Choosing the biaxial strain in the (001) plane that gives MgCoO2 (Pmc2_1) its target volume per atom

We seek the biaxial strain in the (001) plane at which MgCoO2 (Pmc2_1) has a volume per atom of 11.31 Å³ (tolerance 0.01 Å³). The volume per atom is calculated with PBEsol, using VASP 6.6.1. Calculations can only be run at the following settings: -2.25, -1.5, -0.75 and 0 %.

Run 1 at 0 %: 11.56 Å³. So far the result is too high, and stretching a crystal usually gives it more volume. This points to -1.5 %, where we obtain 11.40 Å³. A straight line through the two latest results meets the target near -2.34 %, so the next run is at -2.25 %: 11.32 Å³. This falls within the tolerance, which ends the search.

The following table sets out each run in turn, in the order in which the calculations were made.

| strain (%) | volume per atom (Å³) |
|---|---|
| 0 | 11.56 |
| -1.5 | 11.40 |
| -2.25 | 11.32 |